The question here concerns Te (P3_221): for what biaxial strain in the (0001) plane is its band gap equal to 0.224 eV, within 0.010 eV? I address it with r2SCAN+D3(BJ), as implemented in VASP. Calculations are available only at the following settings: -1.6, -0.8, 0, +0.8 and +1.6 %.

I started the search at 0 %, where the value comes out as 0.300 eV. That is too high, but from one point alone I cannot tell which direction lowers it. I therefore tried -1.6 % and obtained 0.162 eV. A straight line through the last two runs reaches the target at about -0.88 %. The nearest available setting is -0.8 %, and there I obtain 0.230 eV. With this result inside the tolerance, no further runs are needed. The search took three runs.